Question: at what share of In replaced by Al is the band gap of Ga2In6Te3Se5 (Pm) equal to 0.81 eV, within 0.03 eV? Method: r2SCAN+D3(BJ) calculations with GPAW. Only the settings 0, 16.7, 66.7, 83.3 and 100 % are available for runs.

We start at 100 % and get 1.28 eV. The first result, taken at an end of the range, was too high. That leaves settings on one side only, so we go on with 83.3 %, which yields 1.26 eV.

We need to go further in the same direction. At 16.7 %, the result is 0.79 eV. This is within the tolerance, so the search stops here. Between the runs, exactly 0.81 eV would lie at about 19.5 %, by interpolation.